I looked for a crystal among 14 crystals that contain nitrogen whose transverse speed of sound is 6.29 km/s, allowing 0.20 km/s either way, using r2SCAN+rVV10 in the unnamed code on one candidate at a time.

Earlier calculations give the following mean nearest-neighbour distance for the candidates:

| candidate | mean nearest-neighbour distance (Å) |
|---|---|
| YGa2N3 (P-3m1) | 2.20 |
| GaAlN2 (P3m1) | 1.90 |
| HfN (rock salt) | 2.26 |
| Sr2SiN2Cl2 (C2/m) | 2.25 |
| YIn2N3 (P-3m1) | 2.36 |
| Ti4CN3 (Pm-3m) | 2.12 |
| Sc3AlN4 (Pmmm) | 2.16 |
| GaAlN2 (P-4m2) | 1.90 |
| Sc3InN4 (Pmmm) | 2.25 |
| Ba2SiN2Cl2 (C2/m) | 2.36 |
| YSc2N3 (P-3m1) | 2.30 |
| Sc3GaN4 (Pmmm) | 2.19 |
| YGaInN3 (P3m1) | 2.27 |
| YAlInN3 (P3m1) | 2.24 |

I rely on a trend seen in earlier results for crystals that contain nitrogen: those with a larger mean nearest-neighbour distance mostly have a lower transverse speed of sound. The first candidate is Sc3InN4, and its transverse speed of sound comes out as 5.15 km/s. Too low, so I move to a smaller mean nearest-neighbour distance and pick Ti4CN3 (2.12 Å). The result is 6.46 km/s. This is the crystal I was looking for.